The aim is to find, among 12 crystals that contain oxygen, one with a density of 5.2 g/cm³ within 0.1 g/cm³. Candidates are calculated one at a time with AM05 in SIESTA.

Each candidate's mean atomic mass is known beforehand and given in the table.

```
candidate                  mean atomic mass (u)
CsLiWO4 (F-43m)                            55.4
NaO (P4_2/mmc)                             19.5
BaMoO3 (cubic perovskite)                  56.3
MgZn3O4 (Pm)                               35.6
MgSnO2 (P4/nmm)                            43.8
AlGaIn2O6 (R3)                             42.2
SnSiO4 (C222_1)                            35.1
Sr2NbSnO6 (P4/mmm)                         48.3
Mg2Zn5CdO8 (Pm)                            38.5
SrSnO3 (I4/mcm)                            50.9
Li2MoO4 (spinel)                           24.8
AlIn3O6 (R3)                               46.7
```

Within crystals that contain oxygen, earlier data show that crystals with a higher mean atomic mass mostly also have a higher density. This is used to direct the search.

Starting with BaMoO3, the result is 7.2 g/cm³. Since the result is too high, AlGaIn2O6 is chosen next for its lower mean atomic mass of 42.2 u. The result is 6.3 g/cm³. From a straight line through the last two points, a mean atomic mass of about 25.0 u is expected to meet the target. Li2MoO4 comes closest at 24.8 u and gives 3.8 g/cm³. The last two results, joined by a straight line, point to a mean atomic mass near 34.5 u. The closest remaining candidate, SnSiO4 (35.1 u), gives 3.8 g/cm³. As the value is below the target, Mg2Zn5CdO8 is tried next, having a higher mean atomic mass (38.5 u). It yields 5.2 g/cm³. This crystal is the one sought, and the search ends here.